# Finding the right effective electron mass among crystals that contain magnesium

Task: among 10 crystals that contain magnesium, find one with an effective electron mass of 0.429 mₑ to within 0.020 mₑ. Candidates are calculated one after another with PBE in VASP 6.6.1.

For a start, here is the band gap of each candidate from earlier calculations.

| candidate | structure | band gap (eV) |
|---|---|---|
| MgZnIn4O8 | F-43m | 1.469 |
| Mg3SeS2 | P-3m1 | 1.953 |
| NaMgBO3 | C2/c | 3.611 |
| LiMgAlF6 | P-31c | 7.567 |
| Mg3Zn3Cd2O8 | P3m1 | 0.672 |
| Mg4NbInO8 | I-4 | 2.676 |
| MgPbC2N4 | C2/m | 0.977 |
| Mg2CdHgTe3S | Pmm2 | 0.703 |
| Mg3Si2Ge2SnN8 | P1 | 1.820 |
| MgZnGeSnN4 | P1 | 1.193 |

In earlier results for crystals that contain magnesium, those with a larger band gap mostly showed a larger effective electron mass. So we lean on the band gap when choosing. The first run is NaMgBO3, giving 0.464 mₑ. The last result is above the target, so the search moves to a smaller band gap. Mg3SeS2, with 1.953 eV, gives 0.323 mₑ. Going by a linear estimate, the target sits at a band gap of about 3.199 eV. We ran Mg4NbInO8 (2.676 eV), the closest left, and got 0.417 mₑ. This one fits 0.429 mₑ within the tolerance, so the search ends here after three runs.